The task is to find the pressure that brings the density of KBr (rock salt) to 3.050 g/cm³, within 0.030 g/cm³, using PBEsol in VASP. The runs available to us cover 0, 1.5, 3 and 6 GPa, and nothing in between.

Starting with 0 GPa, the result is 2.805 g/cm³. So far the result is too low. We know that pressure raises the density. That points us to 1.5 GPa, which comes out at 3.037 g/cm³. Here the result is inside the tolerance, and the search is done after two runs.